### Screening of crystals that contain gallium for a chosen formation energy

I searched 10 crystals that contain gallium for a formation energy of −1.762 eV/atom within 0.060 eV/atom. The formation energy of each candidate was computed individually with SevenNet-l3i5+D3(BJ) in SevenNet 0.13.0.

For each candidate, the volume per atom was already available from earlier calculations. These values are as follows.

| candidate | volume per atom (Å³) |
|---|---|
| MgGaInO4 (R3m) | 11.833 |
| GaInO3 (R-3) | 11.410 |
| Ga2InN3 (P6_3mc) | 12.881 |
| Ga6TeSe2S3 (Cm) | 24.183 |
| Sc5GaN6 (P2/m) | 10.994 |
| AlGa2InSbAs3 (Cm) | 25.900 |
| Al4GaIn3N8 (Cm) | 12.436 |
| Y3AlGa4N8 (C222) | 11.497 |
| GaAgTeSe (I2_12_12_1) | 27.412 |
| GaIn3N4 (P-43m) | 14.633 |

Earlier results for crystals that contain gallium show that those with a larger volume per atom mostly have a higher formation energy, and I used this to guide the choice.

A first calculation for GaIn3N4 gave −0.143 eV/atom. The value was too high. Sc5GaN6 has a smaller volume per atom (10.994 Å³) and gave −1.784 eV/atom. Its value matches the target of −1.762 eV/atom within the tolerance, so this is the crystal I was looking for.